Which of 10 films that contain bismuth has an ionisation energy of 4.996 eV, within 0.080 eV? We calculate the ionisation energy for one candidate at a time with LDA in VASP. From earlier calculations, the candidates have these band gaps:

| candidate | crystal structure | film | band gap (eV) |
|---|---|---|---|
| YBiTeO2(100) | I4mm | 3.9 Å | 1.59 |
| BaBiClO2(100) | Cmcm | 11.6 Å | 1.81 |
| Li2Bi2Se3S(100) | Imm2 | 8.4 Å | 0.66 |
| Li2NbBiO6(11-20) | R-3 | 10.3 Å | 1.06 |
| Bi2SeO2(101) | I4/mmm | 7.3 Å | 1.70 |
| In5Bi2Sb3(110) | – | 11 Å, Bi at the surface | 0.41 |
| CuBiSeO(100) | P4/nmm | 3.9 Å | 0.36 |
| Bi3SbTe4S2(010) | Cm | 8.4 Å | 0.37 |
| ZnBi(001) | Pbca | 4.1 Å | 0.53 |
| Bi2Se3(100) | Pnma | 17.5 Å | 0.85 |

A guide for films that contain bismuth: when the band gap is larger, the ionisation energy is mostly higher. Earlier results show this.

We start with Bi3SbTe4S2(010), which gives 4.820 eV. That is too low. So we take a crystal with a larger band gap: In5Bi2Sb3(110), at 0.41 eV. It gives 4.366 eV. In5Bi2Sb3(110) breaks the rule, since its result moved away from the target. The band gap alone does not decide. We continue. Since the value is too low, the next candidate has a larger band gap. That is Li2Bi2Se3S(100), with 0.66 eV. Its result is 5.022 eV. This is the crystal we looked for.